I look among 12 crystals that contain potassium for one with a Debye temperature of 229.12 K, within 6.00 K. Each candidate is calculated separately with PET-OMAD-S in UPET 0.3.1.

Earlier calculations give the volume per atom for each candidate, as listed here.

| candidate | structure | volume per atom (Å³) |
|---|---|---|
| K5Na3S4 | P-43m | 29.41 |
| K4BrF3 | Pm-3m | 24.49 |
| Cs3KI2Cl2 | I4/mmm | 46.94 |
| CsK5S6 | Amm2 | 30.96 |
| KN3 | R-3m | 20.27 |
| K3NaH4S4 | P1 | 27.73 |
| CsKIBr | P4mm | 46.18 |
| KSnBi | P6_3mc | 37.62 |
| K3Cu3Sb2 | R-3m | 27.01 |
| KNaH2 | P4/mmm | 18.27 |
| KAg3Br4 | Pm-3m | 25.14 |
| KCuTe | P6_3/mmc | 28.03 |

For crystals that contain potassium, a larger volume per atom has mostly gone with a lower Debye temperature in earlier results, and this guides my choice.

Starting with CsK5S6, I find 217.02 K.

Too low. The next candidate should have a smaller volume per atom, so I pick K5Na3S4 (29.41 Å³), which gives 234.24 K.

With this result I have found the crystal I was looking for.